Which of 13 crystals that contain hafnium has a minimum direct gap of 3.1 eV, within 0.1 eV? Calculations in VASP 6.6.1 with PBEsol answer this, one candidate after another. The formation energy of every candidate is known from earlier calculations. It is shown below.

```
candidate           formation energy (eV/atom)
KLaHf2O6 (Amm2)                          -3.40
Y2HfTiO7 (Cm)                            -3.52
CaHf2PbO6 (Amm2)                         -3.05
Hf2Sn2SeS7 (Cm)                          -0.93
HfTiO4 (P2_1/c)                          -3.37
ZrHfGe2O8 (P2)                           -2.58
Zr2HfTiO8 (C222)                         -3.44
HfTiSn2O6 (P4/mmm)                       -2.41
Hf2SnO6 (Immm)                           -2.91
Sc2HfSiO7 (Cm)                           -3.38
HfSnS4 (I-4)                             -0.74
HfGeO4 (I-4m2)                           -2.62
SrHfTa2O8 (Cm)                           -3.11
```

Earlier results for crystals that contain hafnium help here. In them, formation energy and minimum direct gap mostly move in opposite directions. The choice of candidate follows from this.

First, HfSnS4 is calculated. Its minimum direct gap is 1.6 eV. The result is too low. The search moves to a lower formation energy. The next candidate is ZrHfGe2O8, at -2.58 eV/atom. It yields 3.1 eV. The value meets the target of 3.1 eV. The search ends with this crystal.